To find a crystal among 14 crystals that contain gallium with a bulk modulus of 138 GPa (within 4 GPa), I calculated candidates one at a time using MACE-MPA-0 in MACE. The table below lists the formation energy of each candidate, as known from earlier calculations.

```
candidate,structure,formation energy (eV/atom)
Al2Ga2InAs4P,Cm,-0.39
TiGa,P4/mmm,-0.48
AlGa2In3As4P2,C222,-0.31
Ga3BiAsP,Imm2,-0.21
Ba2NbGaO6,P4/mmm,-2.71
AlGa2In3Sb6,P31m,-0.13
GaIn5As5P,P3m1,-0.24
AlGa5Sb3N3,Pm,-0.12
GaIn2Sb3,I-4m2,-0.13
AlGaIn2O6,P-6m2,-2.15
AlGaBi2O6,R3,-1.94
YGaN2,Cm,-0.92
Al6GaBAs8,P3m1,-0.31
GaIn3BiAs3,Amm2,-0.12
```

The choice is guided by a trend seen in earlier results for crystals that contain gallium: a higher formation energy mostly goes with a lower bulk modulus.

Starting with GaIn5As5P, the result is 54 GPa. The value falls short, so the choice falls on AlGaBi2O6, which has a lower formation energy of -1.94 eV/atom. It gives 113 GPa. The last two results, joined by a straight line, reach the target at a formation energy of about -2.66 eV/atom. So next is Ba2NbGaO6, with -2.71 eV/atom, giving 136 GPa. With that, the search is over, since this crystal meets the target within tolerance.